Finding the biaxial strain in the (10-10) plane that gives SiBPN4 (R3) a chosen band gap

At which biaxial strain in the (10-10) plane does SiBPN4 (R3) have a band gap of 3.844 eV, within 0.020 eV? Calculations with PBEsol in the unnamed code provide the answer. It is worth keeping in mind that the runs are limited to a fixed set of settings, namely 0, +1.5, +3 and +4.5 %.

The search begins at +4.5 %, where the value is 3.687 eV.

Since the first run, made at the end of the range, gave a value that was too low, every setting that could raise it lies on the same side. We take +1.5 % next and find 3.994 eV.

From a straight line through the two latest points, the target should lie near +3.0 %. The closest setting available, +3 %, yields 3.852 eV.

The result therefore meets the target of 3.844 eV within the tolerance, and we end the search.